Using r2SCAN in GPAW, we determined the share of Al replaced by Ga required for the band gap of AlF3 (ReO3 type) to equal 6.5 eV within 0.2 eV. All calculations were carried out on structures relaxed beforehand with PBEsol. Runs are available at 0, 33.3, 66.7 and 100 % and at no other settings.

At 100 %, the initial run gave a value of 5.2 eV. An extreme setting was used for the first run, and its value fell short of the target. The remaining candidates therefore all lay to one side of it. Moving to 33.3 % gave 7.2 eV. The last two results, joined by a straight line, point to about 57 %. A calculation at the nearest available setting, 66.7 %, gave 6.1 eV. Although the target of 6.5 eV is bracketed by the results for 33.3 % and 66.7 %, two neighbouring settings, neither lies within the tolerance, so the search stops without a match. The closest result is 6.1 eV, obtained with 66.7 %. Interpolating linearly, the target would be reached at roughly 55 %.

A complete record of these runs, given in the order in which they were performed, appears in the table below.

| share replaced (%) | band gap (eV) |
|---|---|
| 100 | 5.2 |
| 33.3 | 7.2 |
| 66.7 | 6.1 |